This section searches for the pressure that brings the volume per atom of TiTaGaO6 (P4_2nm) to 10.919 Å³, within 0.020 Å³. All runs use PBE in VASP. Only the settings 0, 2.5, 5 and 7.5 GPa are open to us for calculations.

We begin with a run at 5 GPa, which gives 10.787 Å³. So far the result is too low. We know that pressure lowers the volume per atom. This points to 0 GPa, which yields 11.042 Å³.

A linear estimate from the last two points puts the target at about 2.4 GPa. The closest setting available is 2.5 GPa, and it yields 10.910 Å³. The search stops here, with three runs in total, because this value matches 10.919 Å³ closely enough.